Using UPET with PET-OMat-S, we change the strain along [110] under uniaxial stress for Cu2S (P4_32_12) until its uniaxial stress lies within 0.1 GPa of -0.3 GPa. Only -1, -0.5, +0.5 and +1 % are available as settings for the runs.

The first run, at -1 %, gives -0.6 GPa. So far the result is too low, and more stretching needs more tensile stress. The search therefore moves to +0.5 % and obtains 0.3 GPa. A straight line through the last two runs reaches the target near -0.50 %. The nearest available setting is -0.5 %, which gives -0.3 GPa. That meets the target -0.3 GPa within the tolerance. Search complete after three runs.

Below are the runs described above, in order of execution.

| strain (%) | uniaxial stress (GPa) |
|---|---|
| -1 | -0.6 |
| 0.5 | 0.3 |
| -0.5 | -0.3 |